Search over biaxial strain in the (0001) plane for a set minimum direct gap in WMoTeSe3 (P3m1)

Question: which biaxial strain in the (0001) plane brings the minimum direct gap of WMoTeSe3 (P3m1) to 0.84 eV, within 0.02 eV? Method: r2SCAN+D3(BJ) in GPAW. Calculations can be run at -3.6, -2.4, -1.2 and 0 % and at no other settings.

First run: 1.25 eV at −3.6 %. The first run sat at the edge of the available settings. It came out too high. Settings on only one side are left to try. The run with −1.2 % gives 1.02 eV.

A linear estimate from the last two runs puts the target near +0.7 %. The run is made at 0 %, the closest available setting. The result is 0.85 eV. This is within the tolerance of the target. The search ends.

The following table collects the runs discussed above, from first to last.

| strain (%) | minimum direct gap (eV) |
|---|---|
| −3.6 | 1.25 |
| −1.2 | 1.02 |
| 0 | 0.85 |